At what strain along [111] under uniaxial stress does the volume per atom of EuS (rock salt) come to 25.486 Å³ within 0.020 Å³? I determined this with PET-OMat-S calculations in UPET. The available runs cover -1.6, -0.8, 0, +0.8 and +1.6 % and nothing in between.

I start at 0 % and get 25.287 Å³.

At this point the value was too low, and it is known that stretching a crystal usually gives it more volume. Following that, I tried +0.8 %, which gave 25.381 Å³.

Drawing a straight line through the last two results puts the target at about +1.69 %. At +1.6 %, the nearest setting I can use, the result is 25.478 Å³.

That is close enough, so no further runs were needed.

Each run discussed in this entry appears in the following table, in the order it was made.

| strain (%) | volume per atom (Å³) |
|---|---|
| 0 | 25.287 |
| 0.8 | 25.381 |
| 1.6 | 25.478 |